## Searching crystals of space group P3m1 that contain tellurium for a wanted elastic constant C33

The aim is to find, among 11 crystals of space group P3m1 that contain tellurium, a crystal whose elastic constant C33 is 85.1 GPa within 2.0 GPa. We calculate one candidate after another, using PBEsol in VASP.

Earlier calculations provide the mean nearest-neighbour distance of every candidate. We collect them in the following table.

| candidate | mean nearest-neighbour distance (Å) |
|---|---|
| Mg2Zn2TeS3 | 2.4194 |
| Be2Cd2TeSe3 | 2.3843 |
| Hg4Te3Se | 2.7612 |
| MgHgTe2 | 2.8002 |
| MgZnTe2 | 2.6717 |
| MgBeHg2Te4 | 2.6691 |
| MgCdTe2 | 2.7956 |
| ZnCdTeSe | 2.5873 |
| ZnCd2Te3 | 2.7196 |
| Mg3HgTe2S2 | 2.5646 |
| Zn3HgTe4 | 2.6529 |

Previous results for crystals of space group P3m1 that contain tellurium point to a simple trend, in which those with a larger mean nearest-neighbour distance mostly have a lower elastic constant C33. The choice of candidates follows this trend.

Our first choice is ZnCd2Te3. Its elastic constant C33 is 77.0 GPa. Too low, so we move to a smaller mean nearest-neighbour distance and try MgBeHg2Te4 (2.6691 Å). Its result is 85.1 GPa. This crystal meets the target of 85.1 GPa within the tolerance, which ends the search after two runs.